To find where the density of TaNbN2 (Pmm2) comes to 11.04 g/cm³, within 0.02 g/cm³, we vary the biaxial strain in the (010) plane and calculate each setting with PET-OMat-S in UPET. We can compute the crystal only at -1, 0, +1 and +2 %.

The search opens at 0 % with a result of 11.36 g/cm³. The value so far is too high. Since stretching a crystal usually lowers its density, the next run moves to +2 %, which gives 11.03 g/cm³.

That is within the tolerance, so the search stops here. To reach precisely 11.04 g/cm³, interpolation between the runs suggests a setting of about +1.94 %.